Among 15 crystals of three elements, which one has a Debye temperature of 503 K (within 20 K)? We compute candidates singly with PET-OMAD-S in UPET 0.3.1.

For each candidate, the table gives the volume per atom known from earlier calculations.

| candidate | structure | volume per atom (Å³) |
|---|---|---|
| W2SiGe3 | Amm2 | 14.524 |
| AlCuTe2 | I-42d | 26.977 |
| CdHg2Te3 | I-4m2 | 34.516 |
| GaPt6As | P4/mmm | 15.028 |
| SiGe4Sn | I-4m2 | 24.040 |
| Ta2VC3 | P-3m1 | 10.226 |
| Cd2HgSe3 | I-4m2 | 28.358 |
| GaInPt | half-Heusler | 19.609 |
| Hf3Nb2N5 | C2/m | 11.066 |
| Sc3NiPt2 | P-3m1 | 16.696 |
| InPd2As | Pmn2_1 | 17.408 |
| RbBrO3 | R3m | 17.765 |
| LiInSn | half-Heusler | 24.829 |
| ZrTiN2 | P4/mmm | 10.652 |
| TiZnO3 | R-3 | 10.233 |

Earlier results for crystals of three elements show that those with a larger volume per atom mostly have a lower Debye temperature. We use this to guide the choice.

We start with Cd2HgSe3, which gives 165 K. Since the value is too low, we choose W2SiGe3, with a smaller volume per atom of 14.524 Å³, and obtain 475 K. The value lies below the target, so the next candidate has a smaller volume per atom: Hf3Nb2N5 at 11.066 Å³, giving 507 K. With this the target 503 K is reached, and this crystal is our answer. The search uses three runs.